**Determination of the biaxial strain in the (0001) plane at which ScAlInN3 (P3m1) attains a specified minimum direct gap**

The aim is a minimum direct gap of 2.23 eV (tolerance 0.01 eV) for ScAlInN3 (P3m1), to be reached by adjusting the biaxial strain in the (0001) plane. All runs are carried out with SIESTA at the LDA level. Prior to these calculations, all structures were relaxed using PBEsol. Calculations are available only at the settings -1, 0, +1 and +2 %.

Starting at 0 %, the calculation yields 2.15 eV. As the result is too low and a single run does not indicate the direction, a second calculation is performed at +2 %, yielding 2.25 eV. The target lies between the results at 0 % and +2 %, so +1 % is tried next. It gives 2.23 eV. The tolerance is met, and no further runs are needed. In all, three runs were made.